Mean nearest-neighbour distance of Ti4Si3Ge (Pmmm) as a function of biaxial strain in the (010) plane

For Ti4Si3Ge (Pmmm), the aim is a mean nearest-neighbour distance of 2.5662 Å within 0.0050 Å, reached by varying the biaxial strain in the (010) plane. The runs use PBEsol in GPAW. Runs can be carried out at -2, -1, 0, +1 and +2 %, and at no other setting.

At 0 %, the initial run gives 2.6172 Å.

The value obtained so far is too high. Since stretching a crystal usually moves its atoms apart, the next run uses -1 %, which gives 2.5917 Å.

By a linear estimate through the last two points, the target lies at about -2.0 %. The next run therefore uses -2 % and gives 2.5659 Å.

With the result inside the tolerance, the search is complete after three runs.